We search 12 crystals of space group R3m for a density of 4.626 g/cm³, within 0.200 g/cm³, calculating one candidate at a time with GFN1-xTB in tblite 0.8.0.

Each candidate's mean atomic mass is already available, as listed here.

```
candidate,mean atomic mass (u)
Ge7Sn3,86.5
Al5In2P7,41.5
Ga7SbAs6,75.7
WSe2,113.9
GaIn3AsP3,72.8
In5SbAs3P,95.2
SiGe,50.4
Si3Ge4Sn3,73.1
InBi3Te3,160.7
Ga3In4AsN6,59.1
Al5P4N,27.3
In8As5P3,86.6
```

The choice of candidate follows a pattern seen earlier for crystals of space group R3m. Where the mean atomic mass is higher, the density is mostly higher as well.

We begin with InBi3Te3. Its density comes out as 8.790 g/cm³.

Too high. The next candidate should have a lower mean atomic mass, so we take In5SbAs3P (95.2 u). Its result is 5.464 g/cm³.

The last two results, joined by a straight line, reach the target at a mean atomic mass of about 78.7 u. Next comes Ga7SbAs6, the closest left at 75.7 u, which gives 5.065 g/cm³.

A straight line through the last two results puts the target at a mean atomic mass of about 54.2 u. Of the remaining candidates, SiGe comes nearest, with 50.4 u, and it gives 3.613 g/cm³.

Based on a straight line through the last two values, the target lies at a mean atomic mass of approximately 68.1 u. The closest candidate not yet calculated is GaIn3AsP3, at 72.8 u, and its result is 4.723 g/cm³.

Its value matches the target of 4.626 g/cm³ within the tolerance, so this is the crystal the search looked for.